Finding a crystal with a target band gap among crystals of space group Pm that contain sulfur

I looked for a crystal among 11 crystals of space group Pm that contain sulfur whose band gap is 2.170 eV to within 0.060 eV, computing one at a time with HSE06@PBE in GPAW. Relaxation was done separately, with r2SCAN. For all candidates the mean atomic mass is known already:

| candidate | mean atomic mass (u) |
|---|---|
| Hg2Pb6Se5S3 | 133.46 |
| Zn2Cd2Se3S | 78.07 |
| Ba4Ge2TeSe4S3 | 88.16 |
| Cd2Pb6Se5S3 | 122.44 |
| Zn2SeS | 60.45 |
| Cd4TeSe2S | 95.91 |
| Zn4SeS3 | 54.58 |
| Zn2Pb6Se5S3 | 116.56 |
| Zn2Pb2Se3S | 101.77 |
| ZnCdSeS | 72.21 |
| Zr4S5O3 | 47.77 |

Going by past results for crystals of space group Pm that contain sulfur, those with a higher mean atomic mass mostly show a smaller band gap, and the candidate is chosen accordingly.

1. First up: Zn2Pb2Se3S, giving 1.438 eV.
2. Too low. A lower mean atomic mass should help, so the next candidate is ZnCdSeS, with a mean atomic mass of 72.21 u. It gives 1.837 eV.
3. As the value fell short of the target, Zn4SeS3, whose mean atomic mass is lower at 54.58 u, was calculated next and gave 2.919 eV.
4. A linear estimate from the last two points gives a mean atomic mass of about 66.78 u. Zn2SeS (60.45 u) is nearest and gives 2.587 eV.

Result: nothing found. To reach 2.170 eV, the crystal would need a mean atomic mass in the range 60.45 u to 72.21 u, judging by the runs so far and the search rule. None of the candidates not yet tried lies there. The closest was ZnCdSeS, with 1.837 eV.